### The transverse speed of sound of crystals that contain hafnium: finding a match to a target

The task: find which of 10 crystals that contain hafnium reaches a transverse speed of sound of 1.6 km/s, within 0.1 km/s, calculating one candidate at a time with PET-OMAD-S in UPET 0.3.1. Earlier calculations supply the following values of mean nearest-neighbour distance:

\begin{tabular}{lr}
\hline
candidate & mean nearest-neighbour distance (Å) \\
\hline
HfTi2NbSi4 (Pmmm) & 2.6037 \\
HfTaNb2C4 (I-4m2) & 2.2296 \\
HfSi2C3 (Cmc2\_1) & 1.9297 \\
ZrHfTiN3 (I4mm) & 2.1726 \\
Hf2SiC (Pmc2\_1) & 2.3144 \\
Hf2TiMoN4 (R3m) & 2.1683 \\
Hf2SN (P4/mmm) & 2.4129 \\
ZrHfPb4 (P-1) & 3.0654 \\
HfGeO4 (I4\_1/a) & 1.8363 \\
HfCu (R-3m) & 2.7640 \\
\hline
\end{tabular}

Earlier results for crystals that contain hafnium show that those with a larger mean nearest-neighbour distance mostly have lower values of transverse speed of sound. This guides the choice.

Calculated first, Hf2SiC gives 2.9 km/s.

This is more than the target, which points toward a larger mean nearest-neighbour distance. ZrHfPb4, with 3.0654 Å, gives 1.3 km/s.

The value is too low, so HfCu is tried next for its smaller mean nearest-neighbour distance of 2.7640 Å. It gives 1.6 km/s.

The search therefore ends here with the crystal sought.